Which of 10 crystals of space group P3m1 has a Debye temperature of 136.4 K, within 10.0 K, is settled here by calculating the candidates one after another with PBEsol in the unnamed plane-wave code. Values of the volume per atom, known from earlier calculations, are collected below for all candidates.

| candidate | volume per atom (Å³) |
|---|---|
| Sr3ZrTiRuO9 | 12.521 |
| ZrMo2CN2 | 10.647 |
| MgCd3Se2S2 | 25.831 |
| Hg6Te3Se2S | 31.036 |
| AlGa3In2As6 | 24.525 |
| Si7Ge5 | 21.064 |
| Zn5CdO6 | 12.411 |
| TiTa3N2 | 12.905 |
| TaVMoP3 | 14.188 |
| Al5GaN6 | 10.617 |

As earlier results for crystals of space group P3m1 show, those with a larger volume per atom tend to have a lower Debye temperature, which serves as a guide in choosing candidates.

With AlGa3In2As6 as the first candidate, the result is 289.5 K. Next comes Hg6Te3Se2S, chosen for its larger volume per atom of 31.036 Å³ because the last result was too high, and it yields 137.5 K. This crystal is therefore the one that was sought.